Which of these 9 crystals that contain mercury has a band gap of 0.536 eV, within 0.030 eV? To find out, we calculate the band gap candidate by candidate, with HSE06 in VASP. The crystal structures used here had been relaxed beforehand with r2SCAN. We already know the mean atomic mass of each crystal, and the table gives these values.

```
candidate       structure  mean atomic mass (u)
Hg2SnTe2Se          P-3m1                 142.3
Cd3HgSe4               Pc                 106.7
Ag2HgSnSe2S2         Amm2                  94.6
CuAgHgSnS4            I-4                  77.4
Hg2O                Pn-3m                 139.1
HgO             rock salt                 108.3
Cu4Hg2GeSnSe8        Amm2                  92.4
Hg2TeSe             I-42d                 151.9
Mg2Hg2Ge3PbAs8         C2                  92.1
```

Among crystals that contain mercury, a higher mean atomic mass has mostly gone together with a smaller band gap in earlier results. This helps us decide which candidate to try next. We start the search with HgO and obtain 0.000 eV. The result is below the target. We therefore choose a candidate with a lower mean atomic mass, namely CuAgHgSnS4 at 77.4 u, and obtain 0.778 eV. The last two results give a linear estimate. The target should lie at a mean atomic mass of about 87.0 u. Among those left, Mg2Hg2Ge3PbAs8 is closest at 92.1 u. It yields 0.329 eV. At this point the search has found no crystal that fits. The wanted mean atomic mass should lie between 77.4 u and 92.1 u, as the results and the guiding rule indicate, and no candidate left to try lies in that range. Across three runs, the closest value was 0.329 eV, for Mg2Hg2Ge3PbAs8.